The task is to find the share of Si replaced by Sn at which the density of SiO2 (P6_3/mmc) reaches 1.90 g/cm³, within 0.04 g/cm³. This is answered by calculations with PBEsol in SIESTA 5.4.2. Only the settings 0, 25, 50, 75 and 100 % are available for the runs.

The search begins at 100 %, where the result is 2.81 g/cm³. The first run, at the extreme setting, gave a value that was too high, which leaves only one direction open. The run at 50 % comes next and yields 2.55 g/cm³.

The change was in the right direction but too small. Moving further, to 25 %, gives 2.31 g/cm³. The direction was correct but the step was insufficient. At 0 %, further along, the result is 1.92 g/cm³. This result is acceptable within the tolerance, which ends the search.